We calculate the band gap of 14 crystals that contain zinc one by one with mBJ in VASP until one reaches 2.829 eV within 0.200 eV. The crystal structures come from an earlier relaxation with PBEsol.

The mean atomic mass of each candidate is already known and appears in the following table.

```
candidate	mean atomic mass (u)
Zn2Hg4Te3Se2S (Pm)	125.49
ScZn2Al3O8 (R-3m)	27.48
ZnS (NiAs type)	48.72
Mg3ZnSn2O8 (R-3m)	35.98
Li2TiZnH8 (P-1)	11.27
MgZn3Hg2S6 (Cm)	67.83
Mg3Zn2HgO6 (Cm)	41.69
ZnSe (R3m)	72.18
MgZnTl2H6 (Fm-3m)	50.45
ZnSi2GeO7 (C2)	27.83
Zn3HgTe4 (P-43m)	113.39
ZnHg4Te5 (P1)	150.57
Zn4SiGeO8 (P3m1)	35.02
ZnCdGeO4 (Imma)	44.92
```

For crystals that contain zinc, earlier results link a higher mean atomic mass to a mostly smaller band gap, and the search relies on this link. The search starts at Zn3HgTe4, whose band gap is 1.578 eV. We continue with ZnSe, whose mean atomic mass is lower at 72.18 u, because the last result is too low. This yields 2.894 eV. This crystal is the one the search looks for, so it ends here.